At which biaxial strain in the (0001) plane does the band gap of SiC (P3m1) reach 0.327 eV, within 0.020 eV? I answer this question with PBEsol calculations in VASP. I can only run the calculation at the following settings: -1.5, -0.75, 0, +0.75 and +1.5 %.

My first run is at 0 %. The result is 0.433 eV. Since the result lies above the target and one run says nothing about the direction, I add a run at +0.75 %, which gives 0.530 eV. A linear estimate based on the last two runs gives about −0.82 %. Since −0.75 % is the nearest setting available, I run it and find 0.326 eV. That is close enough to the target of 0.327 eV, and I stop after three runs.